Search over strain along [010] under uniaxial stress for a target density in W10Si5Ge (Fmm2)

At which strain along [010] under uniaxial stress does the density of W10Si5Ge (Fmm2) come to 14.782 g/cm³, within 0.010 g/cm³? We answer this with calculations using PBEsol in VASP. We restrict the calculations to the settings 0, +1.2, +2.4 and +3.6 %, since the setup admits no others.

We begin with a run at +3.6 %. It gives 14.629 g/cm³. So far the value is too low. We know that stretching a crystal usually lowers its density. The next run therefore uses +1.2 % and returns 14.783 g/cm³. With this result inside the tolerance around the target of 14.782 g/cm³, the search concludes after two runs. An interpolation between the runs gives 14.782 g/cm³ at roughly +1.22 %.